### Screening of crystals of space group I-4 for a chosen maximum zone-centre phonon frequency without LO shift

Among 10 crystals of space group I-4, I searched for one whose maximum zone-centre phonon frequency without LO shift is 736.4 cm⁻¹ to within 20.0 cm⁻¹. Each candidate was calculated separately with PBE in the unnamed plane-wave code.

Earlier calculations provide the mean nearest-neighbour distance for all candidates. I list them here.

\begin{tabular}{lr}
\hline
candidate & mean nearest-neighbour distance (Å) \\
\hline
SiGe5N8 & 1.8206 \\
AsPS4 & 2.1403 \\
AuPS4 & 2.1270 \\
ZnCu2PbS4 & 2.3566 \\
YPS4 & 2.1751 \\
ZnAl2Se4 & 2.4343 \\
AlGaAg2Se4 & 2.4923 \\
ZnHgSiS4 & 2.2419 \\
Ga2CdTe4 & 2.7004 \\
AlGaCu2S4 & 2.2979 \\
\hline
\end{tabular}

I guide the choice by a trend seen in earlier results for crystals of space group I-4: those with a larger mean nearest-neighbour distance mostly have a lower maximum zone-centre phonon frequency without LO shift. Starting candidate: AlGaAg2Se4, result 329.0 cm⁻¹. The result is below the target. Next came AsPS4, with a smaller mean nearest-neighbour distance of 2.1403 Å, which gave 491.6 cm⁻¹. Since the value falls short of the target, I took SiGe5N8, whose mean nearest-neighbour distance is smaller at 1.8206 Å. The result was 843.3 cm⁻¹. To bring the value down, I picked AuPS4, with a larger mean nearest-neighbour distance (2.1270 Å), and got 505.7 cm⁻¹. None of the candidates met the target of 736.4 cm⁻¹. From the search rule and the results of four runs, I expect the wanted crystal to have a mean nearest-neighbour distance between 1.8206 Å and 2.1270 Å. No untried candidate lies in that interval. My closest result is 843.3 cm⁻¹, for SiGe5N8.